Which of 12 crystals of three elements has a band gap of 4.741 eV, within 0.200 eV? We calculate the band gap for one candidate at a time with r2SCAN0 in VASP. Before these calculations, all structures had been relaxed with PBEsol.

For all candidates, the mean atomic mass is known in advance:

| candidate | structure | mean atomic mass (u) |
|---|---|---|
| MgCdS2 | P3m1 | 50.2 |
| GeSeS | Pc | 61.2 |
| MgPbS2 | R-3m | 73.9 |
| ScAlO3 | R32 | 24.0 |
| Y3TaO7 | Cmme | 50.9 |
| Hf2GeO6 | C2 | 58.4 |
| Mg4Ta2O9 | P-3c1 | 40.2 |
| Si3Ge3N8 | Pm | 29.6 |
| Si3Sb4O12 | I-43d | 40.2 |
| TiSn3O6 | P4/mmm | 50.0 |
| Al2AsP | R3m | 40.0 |
| In3AsP2 | P3m1 | 80.2 |

The choice follows a trend seen in earlier results for crystals of three elements. When the mean atomic mass is higher, the band gap is mostly smaller.

1. First candidate: In3AsP2. Result: 1.889 eV.
2. Below the target, so we move to a lower mean atomic mass. Hf2GeO6 has 58.4 u and gives 6.794 eV.
3. By a straight line through the last two points, the target lies at a mean atomic mass near 67.5 u. We pick GeSeS, with 61.2 u. It gives 3.664 eV.

After three runs, the search stopped without a hit. The expected range for the mean atomic mass is 58.4 u to 61.2 u. This follows from the results and the rule used to pick candidates. No untried candidate is inside this range. The best result was 3.664 eV, for GeSeS.